Which of 13 carbon vacancies has a defect formation energy of 0.64 eV, within 0.10 eV? The defect formation energy is calculated with PBEsol in VASP, one candidate at a time. Earlier calculations give the following values of maximum shift of a host atom for the candidates.

```json
[
  {"candidate": "V2AlC", "crystal structure": "P6_3/mmc", "defect": "C vacancy, cell of 31 atoms", "max. shift of a host atom (Å)": 0.02},
  {"candidate": "Nb2CO", "crystal structure": "R-3m", "defect": "C vacancy, cell of 27 atoms", "max. shift of a host atom (Å)": 0.15},
  {"candidate": "HfTaC2", "crystal structure": "P4/mmm", "defect": "C vacancy (next to 4 Hf and 2 Ta), cell of 31 atoms", "max. shift of a host atom (Å)": 0.14},
  {"candidate": "TiTaWC3", "crystal structure": "Imm2", "defect": "C vacancy (site 3 of 3), cell of 29 atoms", "max. shift of a host atom (Å)": 0.10},
  {"candidate": "Ti2CN", "crystal structure": "P4/mmm", "defect": "C vacancy, cell of 31 atoms", "max. shift of a host atom (Å)": 0.09},
  {"candidate": "NbSiC2", "crystal structure": "R3m", "defect": "C vacancy (next to 3 Nb and 1 Si), cell of 27 atoms", "max. shift of a host atom (Å)": 0.17},
  {"candidate": "HfTiCN", "crystal structure": "P4/mmm", "defect": "C vacancy, cell of 31 atoms", "max. shift of a host atom (Å)": 0.13},
  {"candidate": "ScNbInC", "crystal structure": "P-6m2", "defect": "C vacancy, cell of 31 atoms", "max. shift of a host atom (Å)": 0.06},
  {"candidate": "SiSn3C4", "crystal structure": "P-43m", "defect": "C vacancy, cell of 31 atoms", "max. shift of a host atom (Å)": 0.13},
  {"candidate": "TiNbAlC", "crystal structure": "P-6m2", "defect": "C vacancy, cell of 31 atoms", "max. shift of a host atom (Å)": 0.06},
  {"candidate": "SiSnC2", "crystal structure": "P3m1", "defect": "C vacancy (next to 1 Si), cell of 31 atoms", "max. shift of a host atom (Å)": 0.10},
  {"candidate": "BaPd2TeC", "crystal structure": "P4mm", "defect": "C vacancy, cell of 29 atoms", "max. shift of a host atom (Å)": 0.34},
  {"candidate": "Ti2AlC", "crystal structure": "P6_3/mmc", "defect": "C vacancy, cell of 31 atoms", "max. shift of a host atom (Å)": 0.06}
]
```

To choose among the candidates, we use what earlier results show for carbon vacancies: a larger maximum shift of a host atom mostly comes with a lower defect formation energy.

The search begins with the C vacancy in Ti2AlC, whose defect formation energy is 3.06 eV.

The result is too high. We move to a crystal with a larger maximum shift of a host atom, the C vacancy in NbSiC2 (0.17 Å), which gives 0.65 eV.

So this crystal meets the target 0.64 eV, and no further candidates need to be checked.